**Matching a required effective hole mass within crystals that contain germanium**

Sought: one of 10 crystals that contain germanium with an effective hole mass of 1.40 mₑ, within 0.10 mₑ. Candidates are calculated one at a time with PBEsol in GPAW 26.7.0. Geometries come from a prior relaxation with PBE. For each candidate, the band gap from earlier calculations is:

```
candidate,structure,band gap (eV)
Mg2GeO4,P-3m1,3.281
KNaGeAs2,Ima2,0.643
Ge6SnTe6Se,Cm,0.430
HfSi2GeO8,Pmmm,1.529
K4Na4SiGe3As8,C2,0.625
GeSnPb2Cl8,Pm,2.775
Si2GeCO8,C2,4.423
Si7Ge,I-42m,0.402
Ge2CSO,Cc,1.536
Mg4SiGeO8,P3m1,3.750
```

Earlier results for crystals that contain germanium show that a larger band gap mostly goes with a larger effective hole mass. This guides the choice of candidates. The search starts with Si2GeCO8, which gives 2.66 mₑ. Too high. Next is a crystal with a smaller band gap: GeSnPb2Cl8, at 2.775 eV. It gives 2.33 mₑ. The value lies above the target, so Ge2CSO is chosen for its smaller band gap, 1.536 eV. It yields 1.60 mₑ. Following a linear estimate, the target should lie at a band gap of about 1.197 eV. No remaining crystal is closer to this than HfSi2GeO8, at 1.529 eV. Its result is 1.74 mₑ. The result for HfSi2GeO8 moved away from the target, against the rule of thumb, so band gap is not all that counts. We are above the target. We pick a crystal with a smaller band gap. That is KNaGeAs2, with 0.643 eV, and it gives 1.36 mₑ. This is within the tolerance, and the search stops at this crystal after five runs.